**Biaxial strain in the (11-20) plane required for a target Fermi velocity in NbN (NiAs type)**

Search over biaxial strain in the (11-20) plane for NbN (NiAs type). Goal: Fermi velocity 4.301 ×10⁵ m/s ± 0.010 ×10⁵ m/s. Each run uses r2SCAN in the unnamed plane-wave code. Runs are available only at -0.5, 0, +0.5 and +1 %.

At 0 % the result is 4.484 ×10⁵ m/s.
This is above the target. To find which way to go, a second run follows at +0.5 %. It gives 4.382 ×10⁵ m/s.
A straight line through the last two runs reaches the target at about +0.90 %. The nearest available setting, +1 %, gives 4.305 ×10⁵ m/s.
The result lies within tolerance. Total: three runs.